Searching among crystals of space group Cm for a set value of formation energy

The question is which of 12 crystals of space group Cm has a formation energy of -0.2767 eV/atom, within 0.0300 eV/atom. The formation energy is calculated one candidate at a time with PBE+D3(BJ) in VASP.

The candidates and their mean nearest-neighbour distances, known from earlier calculations, are shown in the table below.

| candidate | mean nearest-neighbour distance (Å) |
|---|---|
| Ta2PdSe3S3 | 2.446 |
| HfPtSe3S | 2.509 |
| Bi4TeSe4O | 2.739 |
| Sn4TeSe6S | 2.721 |
| AlB3PN3 | 1.548 |
| ZrMoTe2Se2 | 2.657 |
| Be2IBr3 | 2.227 |
| Bi2As4Te8Se | 2.844 |
| AlAuBr2Cl2 | 2.357 |
| Sb4Se5S | 2.787 |
| AlInS3 | 2.392 |
| Bi5SbTe9 | 3.073 |

For crystals of space group Cm, earlier results link the mean nearest-neighbour distance and the formation energy. Where the mean nearest-neighbour distance is larger, the formation energy is mostly higher. This guides the selection.

Candidate one is Ta2PdSe3S3. Its calculated formation energy is -0.8127 eV/atom. The value is below the target. The next candidate needs a larger mean nearest-neighbour distance. Bi5SbTe9 has 3.073 Å and gives -0.2114 eV/atom. From a linear estimate through the last two points, the target lies at a mean nearest-neighbour distance of about 3.005 Å. Bi2As4Te8Se, at 2.844 Å, comes closest and returns -0.0877 eV/atom. The result for Bi2As4Te8Se moved away from the target, against the rule of thumb. So mean nearest-neighbour distance is not all that counts. Since the result is too high, the next candidate has a smaller mean nearest-neighbour distance. This is ZrMoTe2Se2, with 2.657 Å. Its result: -0.6427 eV/atom. The target is estimated at a mean nearest-neighbour distance of about 2.780 Å by a straight line through the last two points, and Sb4Se5S, with 2.787 Å, is the closest remaining choice. It gives -0.2793 eV/atom. The search stops at Sb4Se5S. Its value of -0.2793 eV/atom lies close enough to -0.2767 eV/atom.